A crystal with a set longitudinal speed of sound among crystals that contain aluminium

Candidates: 13 crystals that contain aluminium. Wanted: a longitudinal speed of sound of 9.4 km/s, tolerance 0.2 km/s. The longitudinal speed of sound is computed candidate by candidate with SevenNet-0+D3(BJ) in SevenNet.

Candidates and their known mean atomic mass:

| candidate | structure | mean atomic mass (u) |
|---|---|---|
| Al2Ga2InP5 | Imm2 | 46.31 |
| Al2Ga2SbAs3 | R3m | 67.49 |
| Sc3AlO6 | R3 | 25.78 |
| Al3InO6 | R3 | 29.18 |
| Al2InAs3 | Imm2 | 65.59 |
| AlGaIn2S6 | P-6m2 | 51.87 |
| Ba2TaAlO6 | Fm-3m | 57.86 |
| YSc3Al4In4N12 | P3m1 | 39.96 |
| Al3Ga4As7 | P1 | 63.16 |
| Sc4AlN5 | C2/m | 27.68 |
| YScAlN3 | P3m1 | 33.81 |
| AlInCu2O4 | P2/m | 41.61 |
| ZnAlAsSe | R3m | 61.56 |

Among crystals that contain aluminium, a higher mean atomic mass mostly goes with a lower longitudinal speed of sound. This is known from earlier results. The search uses it to pick candidates.

First: YScAlN3. Result: 8.4 km/s. The result is below the target. Sc4AlN5 has a lower mean atomic mass (27.68 u) and is tried next. It gives 9.5 km/s. This is the crystal the search was for. The search ends.